Calculations with MACE-MPA-0+D3(BJ) in MACE 0.3.16 are used to find out which biaxial strain in the (11-20) plane brings the strain normal to the plane of AlInCdO4 (R3m) to 1.911 %, to within 0.200 %. Calculations can only be carried out at the following settings: -1.6, -0.8, +0.8 and +1.6 %.

Starting at −0.8 %, the calculated value is 0.907 %. Because a crystal that is stretched in a plane usually gets thinner across it, and the value at this point is too low, it makes sense to move to −1.6 %. This run gave 1.879 %. With this value inside the tolerance, the search is finished.